The question is at what strain along [0001] under uniaxial stress the uniaxial stress of Si3Ge3N8 (R-3m) equals 10.8 GPa, give or take 1.0 GPa. Each run is a PET-OMAD-S calculation in UPET. Only a fixed set of settings can be run here: -2.4, -1.2, +1.2 and +2.4 %.

Run one is at −2.4 % and yields −15.2 GPa.
We are too low at the moment. Since more stretching needs more tensile stress, −1.2 % is the sensible next step. It comes out at −7.4 GPa.
Drawing a straight line through the last two results gives roughly +1.6 %. The nearest setting we can use is +1.2 %, and it gives 7.1 GPa.
That step went the right way but not far enough, so the next run is further on, at +2.4 %. It gives 13.9 GPa.
Between +1.2 % and +2.4 % there are no other settings, and the target of 10.8 GPa lies between their results. Neither result is within the tolerance, so no setting fits. The best we have is +2.4 %, giving 13.9 GPa. A linear estimate places the target near +1.9 %.